To determine the biaxial strain in the (100) plane at which YVO4 (I4_1/amd) attains a band gap of 3.39 eV, within 0.01 eV, a series of SCAN calculations was carried out in VASP 6.6.1. The crystal structures used in these calculations had previously been relaxed with HSE06. Calculations are available only at -2, -1, 0, +1 and +2 %, so the search is confined to these settings.

Starting at +1 %, the calculation gives 3.32 eV. Since the value falls short of the target and one run gives no indication of direction, the next calculation is placed at 0 %, yielding 3.35 eV. Drawing a straight line through the last two points suggests a setting of about -1.3 %. The calculation at -1 %, the nearest possible value, gives 3.38 eV. This is close enough to the target of 3.39 eV, and the search ended after three runs.